# Crystals of space group Pmn2_1 screened by maximum zone-centre phonon frequency without LO shift

Starting from 12 crystals of space group Pmn2_1, candidates were calculated one by one with PBEsol in Quantum ESPRESSO 7.5 to find one with a maximum zone-centre phonon frequency without LO shift of 1841.97 cm⁻¹, within 30.00 cm⁻¹.

Before the search, the mean nearest-neighbour distance of each candidate was already known from earlier calculations:

\begin{tabular}{lr}
\hline
candidate & mean nearest-neighbour distance (Å) \\
\hline
NiPdSi2 & 2.333 \\
CdPbTe2 & 3.023 \\
B2PN & 1.673 \\
FeAsCl & 2.252 \\
InHO2 & 1.432 \\
SnSiO4 & 1.860 \\
GaAlN2 & 1.903 \\
InAlN2 & 1.948 \\
AgAsF4 & 2.068 \\
ScNbSi2 & 2.519 \\
GaInS2 & 2.383 \\
AgBiF4 & 2.350 \\
\hline
\end{tabular}

For crystals of space group Pmn2_1, earlier results indicated that the maximum zone-centre phonon frequency without LO shift is mostly lower where the mean nearest-neighbour distance is larger. This was used to pick candidates.

The first candidate was B2PN, with a maximum zone-centre phonon frequency without LO shift of 996.23 cm⁻¹. The value fell short of the target, so the search moved to a smaller mean nearest-neighbour distance, taking InHO2 (1.432 Å). It gave 1849.91 cm⁻¹. The search ended here, since this crystal was the one being looked for.